### Volume per atom of CdSe (rock salt) as a function of strain along [001] under uniaxial stress

Below, the strain along [001] under uniaxial stress is varied for CdSe (rock salt) until its volume per atom lies within 0.02 Å³ of 23.12 Å³. The calculations were done in VASP 6.6.1 with r2SCAN. Results can be looked up for the settings -1.5, -0.75, 0, +0.75 and +1.5 %, but not for any intermediate setting.

The search begins with a run at 0 %. The result is 23.04 Å³. We know that stretching a crystal usually gives it more volume. With the value too low, the next run uses +1.5 % and gives 23.20 Å³. A straight line through the last two runs reaches the target at about +0.75 %. The nearest setting available is +0.75 %, which gives 23.12 Å³. With this result the target of 23.12 Å³ is met, and the search ends.